The question addressed is which of 8 crystals of space group P4_12_12 has a band gap of 6.24 eV, within 0.20 eV. The band gap is calculated one candidate at a time with GLLB-SC in GPAW. Before the values were calculated, the structures were relaxed with PBEsol.

The mean atomic mass of each candidate is already known and is listed below.

```json
[
  {"candidate": "SiO2", "mean atomic mass (u)": 20},
  {"candidate": "LiAlO2", "mean atomic mass (u)": 16},
  {"candidate": "ZnP2", "mean atomic mass (u)": 42},
  {"candidate": "SnF2", "mean atomic mass (u)": 52},
  {"candidate": "PbF2", "mean atomic mass (u)": 82},
  {"candidate": "CO2", "mean atomic mass (u)": 15},
  {"candidate": "GeO2", "mean atomic mass (u)": 35},
  {"candidate": "GeF2", "mean atomic mass (u)": 37}
]
```

For crystals of space group P4_12_12, it is known from earlier results that a higher mean atomic mass mostly goes with a smaller band gap. Candidates are chosen with this in mind.

1. A first calculation was made for SiO2, giving 9.84 eV.
2. Since the result was too high, SnF2 was chosen next for its higher mean atomic mass of 52 u. A value of 5.03 eV was obtained.
3. According to a straight line through the last two results, a mean atomic mass of about 44 u is needed. The nearest remaining candidate, ZnP2 (42 u), gave 2.39 eV.
4. The result for ZnP2 moved away from the target, against the rule of thumb, so the mean atomic mass is evidently not all that counts. The search was continued. Since the result was too low, GeO2 was chosen next for its lower mean atomic mass of 35 u. A value of 6.30 eV was obtained.

With this result, the crystal sought is identified, and the search is stopped.